The exercise asked which of 9 crystals of two elements had an effective electron mass of 0.060 mₑ, within 0.010 mₑ. The effective electron mass was calculated with PBE in Elk 10.4.9, one candidate at a time. All crystal structures had been relaxed beforehand with r2SCAN.

From earlier calculations, the band gap was available for all candidates, as shown here.

```
candidate     structure  band gap (eV)
Li2O       antifluorite          5.052
CdSe        zinc blende          0.560
MgO           rock salt          4.861
MgSe          rock salt          1.794
RbI           rock salt          3.848
KI            rock salt          3.940
SiC            wurtzite          2.277
SnC         zinc blende          0.742
AgCl          rock salt          0.906
```

The choice was guided by earlier results for crystals of two elements: among them, a larger band gap mostly came with a larger effective electron mass. The first candidate was MgSe, whose effective electron mass came out as 0.285 mₑ. Since the last result was too high, a candidate with a smaller band gap was taken. For SnC (0.742 eV), 0.074 mₑ was obtained. Treating the last two results as lying on a straight line suggested a band gap of about 0.672 eV, so CdSe, with 0.560 eV, was calculated next, yielding 0.056 mₑ. The value was close enough to 0.060 mₑ, and the search stopped with this crystal.